At which strain along [111] under uniaxial stress does BaLaFe2O6 (Fm-3m) have a volume per atom of 11.238 Å³? A deviation of up to 0.009 Å³ is accepted. The search uses PBEsol calculations run in VASP. The set of accessible settings is limited to -3, -2, -1 and 0 %.

A first run at 0 % gives 11.406 Å³. Status: the value is too high. Known relation: stretching a crystal usually gives it more volume. Next setting: -1 %. Result: 11.348 Å³. Drawing a straight line through the last two runs puts the target at about -2.9 %. The run is made at -3 %, as close as possible. It gives 11.235 Å³. The target of 11.238 Å³ is met within the tolerance. The search stops here.